Sought: a crystal among 9 films that contain arsenic with an ionisation energy of 5.251 eV, to within 0.030 eV. Calculations use LDA in PySCF 2.15.1, one candidate after another. The structures used here had earlier been relaxed with PBE.

Each candidate's band gap is known from earlier calculations and appears in the following table.

| candidate | crystal structure | film | band gap (eV) |
|---|---|---|---|
| AlInSbAs(110) | P222_1 | 13.1 Å | 0.792 |
| AlIn2As2P(010) | Cm | 4.2 Å | 1.767 |
| BAs(110) | zinc blende | 10.2 Å | 0.481 |
| Ga5As3P2(110) | – | 10 Å, P at the surface | 0.806 |
| GaAs(110) | – | 10 Å, As at the surface | 0.779 |
| InAs(110) | zinc blende | 10.9 Å | 0.482 |
| Al5AsP4(11-20) | R3m | 7.9 Å | 1.314 |
| Ga5Sb2As3(110) | – | 10 Å, Sb at the surface | 0.272 |
| AlInAs2(11-20) | R3m | 4.2 Å | 1.716 |

Among films that contain arsenic, a larger band gap mostly goes with a higher ionisation energy, according to earlier results. The choice of candidate follows this.

First up is AlInSbAs(110), with a result of 5.090 eV.

Since the value is too low, Al5AsP4(11-20) follows, with its larger band gap of 1.314 eV. The result is 5.955 eV.

The last two results, joined by a straight line, suggest a band gap of about 0.889 eV. Among the remaining crystals, Ga5As3P2(110) at 0.806 eV is closest. It gives 5.254 eV.

This crystal meets the target within the tolerance, which ends the search.